The minimum direct gap of Al2SiO5 (P-1) as a function of strain along [001] under uniaxial stress, with a search for a target value

At which strain along [001] under uniaxial stress does the minimum direct gap of Al2SiO5 (P-1) reach 5.520 eV, within 0.010 eV? I answer this with PBE calculations in GPAW. The available settings are 0, +1, +2 and +3 %, and I have no runs between them.

Starting at 0 %, I get 5.545 eV.
At the extreme setting used first, the computed value is too high. The remaining settings lie on a single side, and +1 % is taken next. It gives 5.486 eV.
No setting meets the tolerance. The target of 5.520 eV lies between the results for 0 % and +1 %, which are neighbours, but neither is close enough. The closest is 0 % with 5.545 eV, and a straight line between the two results reaches the target at about +0.4 %.